The aim was to find which of 10 crystals of space group Pmn2_1 had a maximum atomic spin moment of 2.11 μB, within 0.05 μB. The maximum atomic spin moment was calculated for one candidate at a time with PBEsol in GPAW.

The table below lists the volume per atom of each candidate, taken from earlier calculations.

| candidate | volume per atom (Å³) |
|---|---|
| MnCoB2 | 7.86 |
| NbMnSi2 | 13.29 |
| FeOF | 10.67 |
| TiMnSi2 | 12.91 |
| Mn2GaB | 11.02 |
| VSO | 13.21 |
| Fe2SiGe | 12.43 |
| FeCuSi2 | 12.28 |
| LaYV2O6 | 11.45 |
| HfMnSi2 | 14.06 |

The candidates were ordered using earlier results for crystals of space group Pmn2_1: in those, a larger volume per atom mostly meant a smaller maximum atomic spin moment.

The calculation for NbMnSi2, taken first, gave 1.22 μB. Since the value fell short of the target, LaYV2O6, with its smaller volume per atom of 11.45 Å³, was taken next, giving 1.70 μB. The value was below the target. A smaller volume per atom was needed, and FeOF, at 10.67 Å³, gave 3.54 μB. A linear estimate from the last two results pointed to a volume per atom of about 11.28 Å³. The nearest remaining candidate was Mn2GaB (11.02 Å³), which gave 2.13 μB. The crystal sought had been found, after four runs.